# Choosing the pressure to tune the mean nearest-neighbour distance of Cu2O (Pn-3m)

Using VASP 6.6.1 and r2SCAN, we sought the pressure at which the mean nearest-neighbour distance of Cu2O (Pn-3m) comes to 1.8182 Å, with a tolerance of 0.0010 Å. The possible settings are 0, 2, 4 and 6 GPa, and no others.

Starting at 0 GPa, we obtain 1.8437 Å. The value so far is too high. Since pressure usually brings the atoms closer together, the next setting is 2 GPa, which gives 1.8343 Å.

A linear estimate from the last two runs puts the target at about 5.4 GPa, so we run the closest setting, 6 GPa, and get 1.8178 Å. With 1.8178 Å at 6 GPa, the target of 1.8182 Å is met after three runs.